### Screening films that contain silver for a target electron affinity

Sought is the one among 14 films that contain silver whose electron affinity equals 3.94 eV within 0.04 eV. Each candidate is calculated in turn with r2SCAN using VASP 6.6.1. The table below lists the mean nearest-neighbour distance of each candidate, taken from earlier calculations.

```
candidate        crystal structure    film  mean nearest-neighbour distance (Å)
Ag2CO3(001)                 P2_1/m  14.8 Å                                 1.58
AgCl(001)                rock salt   5.4 Å                                 2.71
AgPbAsS3(001)               P2_1/c  10.8 Å                                 2.40
Ag2Te(001)                  P2_1/c  11.4 Å                                 2.79
InAgS2(110)                  I-42d   8.4 Å                                 2.44
Ag2S(010)                     Cmcm  13.9 Å                                 2.42
CuAgS(010)                    Cmcm   6.7 Å                                 2.25
SrAgAs(11-20)             P6_3/mmc   6.7 Å                                 2.75
ZnInAgTe3(010)                  Cm   4.5 Å                                 2.63
CaAgAs(11-20)             P6_3/mmc   4.4 Å                                 2.73
CdAg2SiTe4(100)              I-42m   6.3 Å                                 2.61
GaAgO2(11-20)                 R-3m   4.5 Å                                 1.92
AgGaS2(110)                  I-42d  12.0 Å                                 2.31
KAgBr2(10-10)                P-3m1   7.3 Å                                 2.93
```

Among films that contain silver, a larger mean nearest-neighbour distance has mostly gone with a smaller electron affinity in earlier results, and the search uses this as a guide.

A first calculation, for InAgS2(110), yields an electron affinity of 4.48 eV. This is too high, so a crystal with a larger mean nearest-neighbour distance comes next: SrAgAs(11-20), whose mean nearest-neighbour distance is 2.75 Å. It gives 3.93 eV. That is close enough to 3.94 eV, so the search stops after two runs.